### Choice of biaxial strain in the (0001) plane for a required band gap in In4Se3S (P3m1)

We need the biaxial strain in the (0001) plane that brings the band gap of In4Se3S (P3m1) to 0.289 eV, within 0.030 eV. Runs are made with PBE+D3(BJ) in VASP 6.6.1. Runs are possible at -2, -1, 0 and +1 % only.

Start at 0 %. Result: 0.444 eV. Above target. We try +1 % to learn which way to move. It gives 0.278 eV.

This is within the tolerance. The search ends after two runs. For reference, interpolation puts exactly 0.289 eV at about +0.93 %.